## Selection of crystals that contain silicon by longitudinal speed of sound

Which of 10 crystals that contain silicon has a longitudinal speed of sound of 6.9 km/s, within 0.3 km/s? The longitudinal speed of sound is calculated for one candidate at a time with PBE in GPAW.

The volume per atom of each candidate, known from earlier calculations, is listed below.

\begin{tabular}{lr}
\hline
candidate & volume per atom (Å³) \\
\hline
NiSi (P2\_13) & 11.57 \\
WSiAs (P4/nmm) & 15.70 \\
ZrHfSi2 (P4/mmm) & 19.44 \\
SiGeC6 (P-4m2) & 8.42 \\
NiSi2 (fluorite) & 13.50 \\
Fe3Si (Fm-3m) & 11.11 \\
Si7Ge (P-4m2) & 20.89 \\
SnSiO4 (C222\_1) & 17.41 \\
SiO2 (rutile) & 8.14 \\
SiGeO4 (I-4m2) & 9.92 \\
\hline
\end{tabular}

Among crystals that contain silicon, a larger volume per atom has mostly gone with a lower longitudinal speed of sound in earlier results. The choice of candidates follows this rule.

SnSiO4 is taken first and gives 3.3 km/s. Since the value is too low, NiSi follows, with its smaller volume per atom of 11.57 Å³. The result is 6.2 km/s. The last two results, joined by a straight line, point to a volume per atom near 10.16 Å³. Among those left, SiGeO4 at 9.92 Å³ is closest, and it gives 8.7 km/s. From the last two results, a linear estimate gives a volume per atom of about 11.11 Å³. The closest candidate left is Fe3Si (11.11 Å³), which gives 6.8 km/s. It is thus the crystal sought, found after four runs.